At which biaxial strain in the (100) plane does the band gap of NaLi3H4 (Pmmm) reach 5.39 eV, within 0.01 eV? Calculations with G0W0@PBE in VASP 6.6.1 answer this. These calculations start from structures relaxed with a different method, PBE. Only the values -1.5, -0.75, 0, +0.75 and +1.5 % can be sampled in the calculations.

The starting point is 0 %. It gives 5.29 eV. The value is too low. A second run, at +0.75 %, is needed to see which way to go. It gives 5.24 eV.

The last two runs, joined by a straight line, point to about -1.50 %. At -1.5 %, the nearest available setting, the result is 5.39 eV. This is within the tolerance of the target. The search ends here.